Finding a crystal with a given ionisation energy among single layers

The task: find one of 10 single layers whose ionisation energy is 5.4 eV, within 0.1 eV. We calculate candidates one by one with HSE06@PBE in GPAW. All structures are first relaxed with rev-vdW-DF2. Only then do we compute the values.

Earlier work gives us the band gap for all candidates. The table collects them.

\begin{tabular}{lr}
\hline
candidate & band gap (eV) \\
\hline
SnPb2O3 & 3.222 \\
GaTe & 2.073 \\
CdPbBr4 & 3.815 \\
SnPbO2 & 3.404 \\
LiH2NO3 & 4.458 \\
CdPTe3 & 1.410 \\
Ge4Se3S & 1.670 \\
PbBrF & 3.968 \\
PtSnSe4 & 1.797 \\
GeSnBi4Te8 & 1.040 \\
\hline
\end{tabular}

For single layers, earlier results link the two properties: when the band gap is larger, the ionisation energy is mostly higher. We choose candidates with this in mind.

Candidate one is PtSnSe4. The calculation gives 6.0 eV. Too high. GeSnBi4Te8 has a smaller band gap, 1.040 eV. Its result is 5.1 eV. A straight line through the two latest results points to a band gap near 1.292 eV. The remaining candidate closest to this is CdPTe3 (1.410 eV). The calculation yields 5.4 eV. This crystal fits the target of 5.4 eV. We end the search here.